The aim is the thickness of a film with (110) faces at which CdS (zinc blende) has a band gap of 2.2 eV, within 0.1 eV. Runs with PW91 in GPAW are used to find it. All calculations use crystal structures relaxed previously with PBE. The available settings are limited to 4.2, 8.4, 12.6 and 16.8 Å.

The search starts at 8.4 Å, which gives 1.7 eV. The value is below the target. To find the direction, a second run is made at 16.8 Å, giving 1.4 eV. The value moved away from the target. A run at 4.2 Å, in the opposite direction, gives 2.2 eV. This meets the target of 2.2 eV within the tolerance, and the search stops after three runs.

The complete sequence of runs is given in the following table.

\begin{tabular}{lr}
\hline
thickness (Å) & band gap (eV) \\
\hline
8.4 & 1.7 \\
16.8 & 1.4 \\
4.2 & 2.2 \\
\hline
\end{tabular}